This section reports on a search for the pressure at which Ti3WSi4 (Pm) attains a lattice parameter c of 6.3655 Å, with a tolerance of 0.0060 Å. All runs use PBE in Quantum ESPRESSO 7.5. The available settings are limited to 0, 2.5, 5 and 7.5 GPa, and calculations at intermediate values are not possible.

The initial run was made at 0 GPa and produced 6.4160 Å. Because pressure usually shortens the lattice parameters, a value that is too high indicates which side of the range to pursue. The run at 2.5 GPa was chosen on that basis and yields 6.3696 Å. The search is therefore complete, having required two runs in total.